We used VASP 6.6.1 with PBEsol to work out which biaxial strain in the (001) plane gave GaInP2 (P-4m2) a density of 4.43 g/cm³, allowing 0.01 g/cm³ either way. Only the settings 0, +0.8, +1.6 and +2.4 % are admissible for the calculations.

To begin with we ran at 0 %, and the result was 4.52 g/cm³. At this point the value was too high. We knew that stretching a crystal usually lowers its density, so we moved to +0.8 %, which gave 4.49 g/cm³. Joining the last two results with a straight line pointed to about +2.40 % for the target. The run at +2.4 %, the nearest available setting, gave 4.42 g/cm³. This result was close enough to the target of 4.43 g/cm³, and the search ended after three runs.